Looking among crystals of space group Pmn2_1 for one with a given minimum optical phonon frequency

The aim is to find, among 8 crystals of space group Pmn2_1, a crystal whose minimum optical phonon frequency is 68.42 cm⁻¹ to within 3.00 cm⁻¹. Each candidate is calculated in turn with SevenNet-0+D3(BJ) using SevenNet.

The mean atomic mass is already known for every candidate and is listed below.

```
candidate	mean atomic mass (u)
MgZnO2	30
Sb2SeSI2	101
Sb4Se3S3	82
GePbO4	57
MgZnTe2	86
BiSbS2I2	108
AlAuSe2	95
ZrGeO4	38
```

Since earlier results for crystals of space group Pmn2_1 show that a higher mean atomic mass mostly comes with a lower minimum optical phonon frequency, that relation is used to decide which candidate to try.

The first candidate is MgZnTe2, and its minimum optical phonon frequency comes out at 37.13 cm⁻¹. The result is too low, so a crystal whose mean atomic mass is lower comes next. That is GePbO4 (57 u), which gives 68.54 cm⁻¹. That matches the target of 68.42 cm⁻¹, and the search ends after two runs.